Runs with r2SCAN in VASP determine at which pressure the change in volume per atom of SrCuO2 (Cmcm) comes to −12.065 %, within 0.500 %. Calculations are available only at 5, 10, 15 and 20 GPa.

At 5 GPa, the first run yields −4.830 %.
With the value of the first run too high at the extreme setting, the search can proceed in one direction only. It continues with 15 GPa, giving −11.923 %.
This satisfies the target within tolerance, and the search ends.